### Finding the strain along [010] under uniaxial stress that gives TiSi2 (Fddd) a chosen transverse strain

We want to find the strain along [010] under uniaxial stress at which TiSi2 (Fddd) has a transverse strain of 0.048 %, within 0.009 %. To find it, we use calculations with LDA, carried out in CP2K 2026.2. Calculations are available only at the following settings: -1.5, -0.75, +0.75 and +1.5 %.

Our starting point is -1.5 %, which gives 0.100 %.

The value so far is too high. Since a crystal that is stretched in one direction usually shrinks across it, the next setting should lie on the side this indicates, so we try -0.75 %. It gives 0.050 %. At -0.75 % we obtain 0.050 %, which meets the target. In total the search needed two runs.